Goal: the biaxial strain in the (001) plane that brings the volume per atom of Hf3TiN4 (I4/mmm) to 11.17 Å³, within 0.03 Å³. Each run is a calculation with PET-MAD-S 1.6 in UPET. Runs are possible only at the following settings: -1.2, 0, +1.2 and +2.4 %.

The first run, at −1.2 %, gives 10.95 Å³. So far the result is too low. It is known that stretching a crystal usually gives it more volume. That points to +1.2 % as the next setting, and it gives 11.41 Å³. A straight line through the last two runs reaches the target at about −0.1 %. The nearest available setting is 0 %, which gives 11.18 Å³. That is close enough to the target of 11.17 Å³, and the search stops after three runs.

The table below lists all runs described above, in the order in which they were made.

```json
[
  {"strain (%)": -1.2, "volume per atom (Å³)": 10.95},
  {"strain (%)": 1.2, "volume per atom (Å³)": 11.41},
  {"strain (%)": 0, "volume per atom (Å³)": 11.18}
]
```